This section finds the share of Te replaced by Se that gives Te (P3_121) a density of 6.200 g/cm³, within 0.060 g/cm³. All runs used PBE+D3(BJ) as implemented in the unnamed plane-wave code. Only 0, 8.3, 41.7, 75 and 100 % are available as settings for the runs.

Starting at 0 %, we obtain 6.571 g/cm³. Since the first run used an extreme setting and came out too high, the search could only continue in one direction. 8.3 % was next and gave 6.512 g/cm³.

A straight line through the last two runs points to about 52.2 %. The run at 41.7 %, the nearest setting, gives 6.179 g/cm³. This is within the tolerance, and the search ends.